### Selection among crystals of space group P-3m1 by shear modulus

One of 10 crystals of space group P-3m1 is to be identified whose shear modulus comes to 54.5 GPa, within 3.0 GPa. The candidates are calculated in turn with PET-OMAD-S in UPET 0.3.1.

Values of the volume per atom are available for every candidate from prior calculations. They are given in the table.

```
candidate  volume per atom (Å³)
CaAl2C2                    12.8
Be2AlRh3                   11.4
Y2GaN3                     12.6
ScAl2Ni3                   12.9
Ga3NiRu2                   12.9
Sn3Te2S                    28.3
Ca2MgSe3                   23.5
Cd5PbSe6                   23.3
In6Sb5P                    26.2
GeSn3Sb4                   27.3
```

Earlier results for crystals of space group P-3m1 show that those with a larger volume per atom mostly have a lower shear modulus. This guides the choice of the next candidate.

GeSn3Sb4 is calculated first and gives 23.8 GPa. The result falls short of the target. The next candidate is therefore Cd5PbSe6, whose volume per atom is smaller at 23.3 Å³. Its result is 27.3 GPa. Being below the target, the result points to a crystal with a smaller volume per atom. For ScAl2Ni3, with 12.9 Å³, the calculation gives 54.1 GPa. The crystal thus meets the target of 54.5 GPa, and no further candidate is examined.